# Screening of crystals that contain aluminium by elastic constant C12

A crystal with an elastic constant C12 of 19.04 GPa (tolerance 4.00 GPa) is sought among 12 crystals that contain aluminium. Each candidate is calculated in turn, using PBE in VASP 6.6.1.

The table below lists the formation energy for each candidate, as obtained in earlier calculations.

| candidate | structure | formation energy (eV/atom) |
|---|---|---|
| Al4RhIr3 | Im-3m | −0.98 |
| Al2GaSbAs2 | I-4m2 | −0.30 |
| CaAl2 | cubic Laves | −0.33 |
| Al4SbAs2P | R3m | −0.40 |
| ZrAl3 | Cu3Au type | −0.47 |
| Al2GaSb3 | P3m1 | −0.16 |
| ScAlN2 | P4/mmm | −1.39 |
| Li2ZnAl | Heusler | −0.13 |
| YAlO3 | cubic perovskite | −3.20 |
| AlH3 | Fd-3m | −0.01 |
| AlCoCu | P3m1 | −0.03 |
| NbAl | P4/mmm | −0.29 |

Previous results show that, for crystals that contain aluminium, the formation energies and elastic constants C12 mostly move in opposite directions: a higher formation energy goes with a lower elastic constant C12. The choice was made accordingly. The first candidate is Al4RhIr3. Its elastic constant C12 comes out as 169.65 GPa. To bring the value down, AlH3 is calculated (formation energy −0.01 eV/atom, higher): 16.25 GPa. With this result the search ends, since this crystal is the one being looked for.